# Searching crystals that contain gold for a target bulk modulus

The task is to find which of 14 crystals that contain gold has a bulk modulus of 72 GPa, within 4 GPa. The bulk modulus is computed with PET-OMat-S in UPET 0.3.1, one candidate at a time. For each candidate we already have the volume per atom from previous calculations, as listed here:

| candidate | structure | volume per atom (Å³) |
|---|---|---|
| ScZrGaAu | F-43m | 19.7 |
| Ni2AgAu | C2/m | 14.4 |
| AuSnSb | P2_13 | 25.7 |
| Ni2AuIr | Pmmm | 13.5 |
| InCuAu2 | I4/mmm | 17.4 |
| YCo2Au2As2 | Pm | 17.2 |
| AuPd2Sn | P4/mmm | 17.3 |
| GaAuTe2 | R3m | 31.9 |
| CoNi3Au2Sn2 | Fmmm | 14.8 |
| Y3ScAu4 | Im-3m | 22.5 |
| La2CuAu | P4/mmm | 25.9 |
| In2CuAuSn4 | P-3m1 | 26.5 |
| In2Ni3Au | P6/mmm | 17.2 |
| Cu4AuPd3 | Pmm2 | 14.0 |

For crystals that contain gold, previous results indicate that the bulk modulus mostly falls as the volume per atom rises: a larger volume per atom tends to mean a lower bulk modulus. The choice of candidate follows this trend.

The first candidate is Ni2AgAu, and its bulk modulus comes out at 145 GPa. To bring the value down toward the target, we try a larger volume per atom. AuSnSb, at 25.7 Å³, gives 72 GPa. This crystal meets the target of 72 GPa within the tolerance, so it is the one we were looking for, found after two runs.